At which pressure does the density of Ge11Sn5 (P3m1) reach 5.45 g/cm³, within 0.02 g/cm³? We answer this with GFN1-xTB calculations in tblite 0.8.0. Keep in mind that runs can be done at 0, 1, 2 and 3 GPa and nowhere in between.

Start with 0 GPa: the result is 5.40 g/cm³. So far the result is too low. We know that pressure raises the density, so we move to 2 GPa and get 5.55 g/cm³. From the last two runs, a linear estimate puts the target at about 0.7 GPa. At 1 GPa, the nearest available setting, the result is 5.48 g/cm³. No setting hits the target. The neighbours 0 GPa and 1 GPa give results on either side of 5.45 g/cm³, but neither is within the tolerance. The closer one is 1 GPa, with 5.48 g/cm³. A straight line between the two reaches 5.45 g/cm³ at about 0.6 GPa.

The following table summarises each run in the order of calculation.

| pressure (GPa) | density (g/cm³) |
|---|---|
| 0 | 5.40 |
| 2 | 5.55 |
| 1 | 5.48 |